Among 10 crystals that contain copper, we look for a bulk modulus of 119.03 GPa within 5.00 GPa, running PBEsol calculations in the unnamed plane-wave code for one candidate at a time. For each candidate, the formation energy is already known from earlier calculations:

```
candidate,formation energy (eV/atom)
Al2GaCu3S6 (C2/m),-0.6193
Nb3AlCu2 (P4/mmm),-0.0646
Cu7Pd (Fm-3m),-0.0445
Cu2GeTeS2 (Imm2),-0.2544
Cu3Pt (Cu3Au type),-0.1318
Mg3Cu3As4 (P-43m),-0.1427
CaCuBi (P6_3mc),-0.5015
SrCu2SiS4 (I-42m),-0.9251
CuIr3 (P-6m2),0.1127
AlCuAu (half-Heusler),-0.1018
```

For crystals that contain copper, earlier results show that the bulk modulus mostly rises with the formation energy, with a higher formation energy giving a higher bulk modulus. This steers the search.

The first candidate is Cu2GeTeS2, and its bulk modulus comes out at 74.95 GPa.

We are below the target and move to a higher formation energy: AlCuAu, at -0.1018 eV/atom, yields 121.42 GPa.

The result identifies this crystal as the one sought, which completes the search.